# Finding the share of Fe replaced by Cd at which FeO (P4_2/mmc) reaches a chosen mean nearest-neighbour distance

The aim here is to find the share of Fe replaced by Cd at which the mean nearest-neighbour distance of FeO (P4_2/mmc) reaches 2.02 Å, within 0.01 Å. This is done with calculations using PBE in the unnamed plane-wave code. It should be kept in mind that runs are possible only at 0, 25, 50, 75 and 100 %.

Starting at 50 %, the calculated value is 2.00 Å. The value is below the target. Since a single run does not show the direction, a second run at 75 % is needed, and it gives 2.02 Å. This result is close enough to the target of 2.02 Å, and the search stops after two runs.